For ZnSiN2 (R3m), the pressure is varied until the effective hole mass is 0.664 mₑ within 0.006 mₑ. All runs use PBE+D3(BJ) in SIESTA. The settings open to calculation are 0, 5, 10 and 15 GPa, and no others.

The first run, at 15 GPa, gives 0.693 mₑ. Run one, at the limit of the range, gave too high a value, which leaves the settings on one side. Of these, 5 GPa is next and yields 0.622 mₑ.

A straight line through the last two runs reaches the target at about 10.9 GPa. The nearest available setting, 10 GPa, gives 0.666 mₑ. This meets the target within the tolerance. The search ends after three runs.